Out of 14 crystals that contain boron, I wanted one whose shear modulus came to 71.19 GPa within 6.00 GPa. I ran PET-MAD-S 1.6 calculations in UPET, one candidate after another. For each candidate, the formation energy from earlier calculations is shown in the table.

| candidate | structure | formation energy (eV/atom) |
|---|---|---|
| Al2GaIn2B3P8 | Pm | −0.232 |
| Ga2BP3 | P3m1 | −0.295 |
| Ga2InB2As5 | I-4m2 | −0.079 |
| B6P5N | P31m | −0.431 |
| W2SiB | P-6m2 | −0.104 |
| WMoB4 | P-6m2 | −0.409 |
| Li3AgB4C4 | P2/m | −0.263 |
| Ga4B2Sb5P | P1 | −0.002 |
| MgTiB4 | Immm | −0.621 |
| GaAgB4C4 | P2/m | 0.131 |
| GaB4As2N3 | R3m | −0.121 |
| AlBSbAs | P1 | 0.054 |
| AlB4N5 | R3m | −1.166 |
| GaB3P4 | Cm | −0.336 |

In earlier results for crystals that contain boron, the shear modulus was mostly lower when the formation energy was higher, which I used to pick the next candidate. The search began with WMoB4, for which I got 194.22 GPa. The result was above the target, so the next candidate needed a higher formation energy. I chose GaAgB4C4 (0.131 eV/atom), which gave 72.79 GPa. The result was within the tolerance, so the search among the crystals ended here after two runs.